The task is to locate the share of O replaced by N at which BaHf2PbO6 (Pmm2) reaches a maximum gap near the Fermi level of 1.143 eV, with a tolerance of 0.200 eV. Calculations were done with HSEsol in VASP. Structures used here had been relaxed beforehand with r2SCAN. Runs are available only at 0, 4.17, 8.33 and 16.67 %.

First, at 0 %: 4.800 eV. Run one was made at the end of the range and returned too high a value. That leaves settings on one side only. 4.17 % comes next and gives 2.353 eV.

Since the last step moved toward the target without reaching it, the next run is at 8.33 %. Result: 1.852 eV. A straight line through the last two runs reaches the target at about 14.2 %. The nearest available setting is 16.67 %, which gives 1.122 eV. This lies within tolerance of the target of 1.143 eV, and the search ends after four runs.